At which biaxial strain in the (001) plane does the volume per atom of Ti2SnO6 (C2) reach 18.27 Å³, within 0.07 Å³? Calculations with r2SCAN in VASP 6.6.1 answer this. Only a discrete set of settings can be examined here, namely -1, 0, +1 and +2 %.

The first run, at 0 %, gives 17.73 Å³. It helps here to recall that stretching a crystal usually gives it more volume. The value obtained so far is too low, so the next run uses +1 %, on the side this indicates, and yields 18.07 Å³. The last two runs, joined by a straight line, point to roughly +1.6 %. At +2 %, the nearest available setting, the result is 18.43 Å³. The search ends without a setting that meets the tolerance. The neighbouring settings +1 % and +2 % give results on either side of 18.27 Å³, and of these +2 % comes closest, with 18.43 Å³. Interpolating linearly between them places the target at about +1.6 %.